This search covers 13 crystals that contain oxygen. It seeks a Young's modulus of 135.5 GPa (tolerance 8.0 GPa) and calculates it with r2SCAN+D3(BJ) in VASP for one candidate at a time. Known volume per atom of the candidates, from earlier calculations, is listed below.

| candidate | volume per atom (Å³) |
|---|---|
| CaO (rock salt) | 13.72 |
| AgCNO (P2_1/m) | 14.09 |
| TeO2 (rutile) | 14.30 |
| Bi2O3 (Fd-3m) | 17.49 |
| Ag2C2SN2O (Pm) | 16.36 |
| MgO (rock salt) | 9.09 |
| As2O3 (Fd-3m) | 16.23 |
| SeCO (R3m) | 22.67 |
| BaSrTl4O4 (P2/m) | 21.52 |
| PbO2 (rutile) | 14.06 |
| TeCO (R3m) | 26.98 |
| BaTl2O2 (R-3m) | 22.41 |
| SrO (rock salt) | 17.07 |

Earlier results show a pattern for crystals that contain oxygen. Those with a larger volume per atom mostly have a lower Young's modulus, which guides the next pick. Calculated first, Ag2C2SN2O has a Young's modulus of 13.9 GPa. The result falls short, so the search moves to a smaller volume per atom: MgO (9.09 Å³) yields 339.9 GPa. The last two results, on a straight line, call for a volume per atom near 13.65 Å³. CaO comes closest with 13.72 Å³ and gives 206.2 GPa. On a straight line through the last two points, the target lies near a volume per atom of 16.17 Å³. As2O3 (16.23 Å³) is nearest and yields 27.4 GPa. Joining the last two results by a straight line points to a volume per atom of about 14.71 Å³. Among the rest, TeO2, at 14.30 Å³, is closest. Its result is 134.1 GPa. The match to 135.5 GPa identifies this crystal as the one sought. Five runs were made in all.